The question is this. Which of 14 sulfur-doped crystals has a change in volume per atom of 4.660 %, within 0.200 %? The change in volume per atom is calculated for one candidate at a time, with r2SCAN in the unnamed plane-wave code. The distance to the site's neighbours of each candidate is known from earlier calculations. The values are listed below.

```
candidate,crystal structure,defect,mean distance to neighbours (Å)
CaNi4O8,R-3m,"S-doped, cell of 26 atoms",2.1907
In7Sb2As5,C2/m,"S-doped, cell of 28 atoms",2.8417
Ti4TaAl2C3,R3m,"S-doped, cell of 40 atoms",2.2710
Sc5InN6,P2/m,"S-doped, cell of 24 atoms",2.4545
YBi2BrO4,P4/mmm,"S-doped, cell of 32 atoms",3.6484
AlCuSe2,I-42d,"S-doped, cell of 32 atoms",2.2928
ZnWO4,P2/c,"S-doped, cell of 24 atoms",2.2368
MnCdSe2,Cm,"S-doped, cell of 32 atoms",2.5150
Al2Ga3InN6,Cm,"S-doped, cell of 36 atoms",2.2630
ZrHf2TiN4,C2/m,"S-doped, cell of 32 atoms",2.4486
CaV2O6,C2/m,"S-doped, cell of 54 atoms",2.0609
In4PN3,P-43m,"S-doped, cell of 32 atoms",2.5072
Hf3NbC4,R-3m,"S-doped, cell of 32 atoms",2.4671
Ca2Ga2O5,Ima2,"S-doped, cell of 36 atoms",2.2511
```

Earlier results for sulfur-doped crystals show a pattern. Those with a larger distance to the site's neighbours mostly have a smaller change in volume per atom. This guides the choice of candidates. The first candidate is S-doped ZnWO4. Its change in volume per atom comes out as 16.138 %. The result lies above the target. We therefore turn to a crystal with a larger distance to the site's neighbours: S-doped In7Sb2As5, at 2.8417 Å. Its value is -1.724 %. On a linear estimate, the target corresponds to a distance to the site's neighbours of about 2.6255 Å. The nearest remaining candidate is S-doped MnCdSe2, with a distance to the site's neighbours of 2.5150 Å. It yields -0.856 %. The result lies below the target. We therefore turn to a crystal with a smaller distance to the site's neighbours: S-doped Ca2Ga2O5, at 2.2511 Å. Its value is 4.578 %. This is the crystal we were looking for.